# Reaching a target minimum optical phonon frequency in GaIn3 (Cmmm) by adjusting the pressure

The target is a minimum optical phonon frequency of 31.8 cm⁻¹ for GaIn3 (Cmmm), with a tolerance of 0.4 cm⁻¹. Runs with PBEsol in VASP are made at different values of the pressure until it is met. Runs can be carried out at 0, 1, 2, 3 and 4 GPa, and at no other setting.

Starting at 0 GPa, the calculation returns 28.7 cm⁻¹.
The first run used an extreme setting, and its value was too low. Only settings on one side therefore remain. The next run uses 2 GPa. It gives 34.1 cm⁻¹.
A linear estimate based on the two most recent runs gives about 1.1 GPa. The nearest setting available is 1 GPa, and the result there is 31.9 cm⁻¹.
At 1 GPa, the value of 31.9 cm⁻¹ lies close enough to 31.8 cm⁻¹. The search is complete after three runs.

Table 1 gathers the runs described in this section. Each row corresponds to one run, in the order performed.

```
pressure (GPa),min. optical phonon at Γ (cm⁻¹)
0,28.7
2,34.1
1,31.9
```